### Tuning the density of states near the Fermi level of TaW2Mo (Cmm2) by varying the thickness of a film with (010) faces

In this example, the thickness of a film with (010) faces is sought at which the density of states near the Fermi level of TaW2Mo (Cmm2) reaches 0.70 states/eV per atom, within 0.01 states/eV per atom. The question is answered by calculations with PBEsol in VASP. For this question, the settings at which runs can be carried out are 4.5, 6.8, 9 and 11.3 Å, and no others.

First, the calculation is run at 4.5 Å, giving 1.02 states/eV per atom. A value that is too high was found at the first setting, which lies at the edge of the available range. All remaining candidates are on one side of it. 6.8 Å is therefore chosen, and the result is 0.95 states/eV per atom. The value has moved towards the target, but not far enough. So the setting is moved further in the same direction, to 9 Å, where 0.70 states/eV per atom is obtained. The required accuracy has been reached, and the search is finished with three runs.